We look for the biaxial strain in the (010) plane that brings the strain normal to the plane of AlNi (C2/m) to -0.87 %, within 0.20 %, using PBEsol calculations in VASP. Each candidate setting must come from this list: -2, -1, +1 and +2 %.

A first calculation at +2 % yields -1.68 %. So far the result is too low, and physics points the way: a crystal that is stretched in a plane usually gets thinner across it. The search therefore tries -1 % and obtains 1.04 %. Fitting a straight line to the last two runs, we expect the target at about +1.1 %. The run at +1 %, the nearest setting, returns -0.90 %. That is within the tolerance, so the search stops here.